# Searching over the share of Ga replaced by Al to reach a target lattice parameter c for GaN (wurtzite)

We searched for the share of Ga replaced by Al at which GaN (wurtzite) had a lattice parameter c of 5.035 Å, allowing a deviation of 0.010 Å. All runs used r2SCAN in GPAW. We could only run calculations at 0, 16.7, 50, 83.3 and 100 %, so we limited the search to these settings.

Our first run was at 16.7 %. It gave 5.191 Å. Too high. One run did not tell us the direction, so we made a second one at 83.3 % and got 5.034 Å. Since this was close enough to the target of 5.035 Å, no further runs were needed.